Which of 11 crystals of space group P-3m1 has a mean nearest-neighbour distance of 2.1875 Å, within 0.0300 Å? We calculated the mean nearest-neighbour distance with PBE in VASP 6.6.1, one candidate at a time. The following table gives the known mean atomic mass of each candidate.

```
candidate,mean atomic mass (u)
BaLi2S2,43.1
FeMoP2,53.4
Ta2W,181.9
Ba3SrMn4O12,45.6
ZnPb2Se3,119.4
Ag3Bi2SbSe6,111.4
InAuSn2,137.3
NiPdSn2,100.6
Ge3SnSb4,103.0
ScAlInN3,38.1
GeSn2Se3,91.2
```

The choice of candidates was guided by earlier results for crystals of space group P-3m1, in which a higher mean atomic mass mostly goes with a larger mean nearest-neighbour distance.

For Ag3Bi2SbSe6, the first candidate, the calculation yields 2.8967 Å. As the result exceeds the target, we turned to a crystal with a lower mean atomic mass, namely ScAlInN3 (38.1 u), which yields 2.1968 Å. The result lies within the tolerance, and this crystal is therefore the one sought.